The question was which of 12 crystals that contain selenium had an effective hole mass of 0.23 mₑ, within 0.01 mₑ. It was answered by WC calculations in GPAW 26.7.0, one candidate after another. The table below lists the minimum direct gap of the candidates, taken from earlier calculations.

```
candidate	structure	minimum direct gap (eV)
MgCd2Se3	P3m1	0.920
CdCu2SiSe4	I-42m	0.308
Mg2HgTe2Se	I-4m2	0.783
Ca2MgSe3	P-3m1	2.710
GeSe2	I-42d	1.541
MgZnCdSe3	P3m1	0.949
GaPSe2S2	C2	1.783
CdPbSe2	P-4m2	1.012
Be3CdSe3S	R3m	2.530
RuTeSe	Pmn2_1	1.128
AlCu2BSe4	I-4	1.345
BaSe	CsCl type	1.231
```

The choice of the next candidate was guided by earlier results for crystals that contain selenium: in these, a larger minimum direct gap was mostly found together with a larger effective hole mass.

The search started from CdPbSe2, which gave 0.63 mₑ.

Being too high, this pointed to a crystal with a smaller minimum direct gap. The choice was CdCu2SiSe4, with 0.308 eV, and it gave 0.15 mₑ.

Since the value was too low, Mg2HgTe2Se was calculated next, as its minimum direct gap of 0.783 eV was larger. The result was 0.23 mₑ.

With this, the crystal matching 0.23 mₑ had been found, after three runs.